Which of 16 crystals that contain sulfur has a band gap of 1.992 eV, within 0.100 eV? The band gap is calculated for one candidate at a time, with PBE0@PBE in GPAW 26.7.0. Structure relaxation was done earlier, with LDA.

The table below gives the known mean atomic mass of every candidate.

\begin{tabular}{lrr}
\hline
candidate & structure & mean atomic mass (u) \\
\hline
K2PtSeS & Pmmm & 77 \\
IrSbS & Pmn2\_1 & 115 \\
MgS & zinc blende & 28 \\
ZnCdHgS3 & Imm2 & 79 \\
Zn8SeS7 & P3m1 & 52 \\
Zn5CdHg2S8 & Pm & 69 \\
SiGe3Se4S4 & P1 & 58 \\
ZnS & wurtzite & 49 \\
Li2SnBiAsS6 & P3 & 55 \\
YInAg2S4 & I-4 & 68 \\
Zn3CdSe3S & R3m & 72 \\
BaSeS & Cc & 83 \\
Tl2SnBiAsS6 & P3 & 91 \\
LiYS2O8 & Amm2 & 24 \\
Cd8SeS7 & P3m1 & 75 \\
HgPbS2 & R3m & 118 \\
\hline
\end{tabular}

Earlier results for crystals that contain sulfur suggest a rule. A higher mean atomic mass mostly comes with a smaller band gap. Candidates were chosen with this in mind.

The first calculation, for YInAg2S4, gives 3.226 eV. The value is too high. The search moves to a higher mean atomic mass. Tl2SnBiAsS6, with 91 u, gives 1.953 eV. This crystal is therefore the one sought.